This section looks for a band gap of 1.61 eV, to within 0.06 eV, among 8 sheets that contain gallium. The band gap of each candidate is computed separately with SCAN in VASP.

For each candidate, the mean nearest-neighbour distance from earlier calculations is given in the table.

```
candidate,mean nearest-neighbour distance (Å)
AlGaTl2Te2Se2,2.546
AlGaIn2Te2Se2,2.570
GaN,1.839
GaInSeS,2.495
GaS,2.331
GaBiTeSe2,2.759
GaTe,2.544
GaTlSeS,2.531
```

For sheets that contain gallium, earlier results indicate that the band gap is mostly smaller where the mean nearest-neighbour distance is larger. The choice of candidates follows this.

The search begins with GaInSeS. Its band gap is 2.18 eV. Being above the target, this calls for a larger mean nearest-neighbour distance. AlGaIn2Te2Se2, at 2.570 Å, gives 1.50 eV. A linear estimate from the last two results places the target near a mean nearest-neighbour distance of 2.558 Å. The closest remaining candidate is AlGaTl2Te2Se2, at 2.546 Å, with 1.03 eV. Contrary to the rule of thumb, AlGaTl2Te2Se2 lies further from the target. The mean nearest-neighbour distance alone does not decide the result, and the search goes on. Being below the target, this calls for a smaller mean nearest-neighbour distance. GaTlSeS, at 2.531 Å, gives 1.58 eV. This crystal meets the target of 1.61 eV within the tolerance, and the search stops.